**Finding the strain along [1-100] under uniaxial stress that gives Li2TaNbO6 (R-3) a wanted minimum direct gap**

At which strain along [1-100] under uniaxial stress does the minimum direct gap of Li2TaNbO6 (R-3) reach 4.791 eV, within 0.004 eV? We answer this with HSE06@PBE calculations in GPAW. The structures themselves were relaxed with PBE, not with the method used for the values. Only the settings 0, +0.8, +1.6 and +2.4 % are available for runs.

Start with 0 %: the result is 4.844 eV. The first result, taken at an end of the range, was too high. That leaves settings on one side only, so we go on with +0.8 %, which yields 4.820 eV. From the last two runs, a linear estimate puts the target at about +1.77 %. At +1.6 %, the nearest available setting, the result is 4.792 eV. That is close enough to the target of 4.791 eV, and we are done after three runs.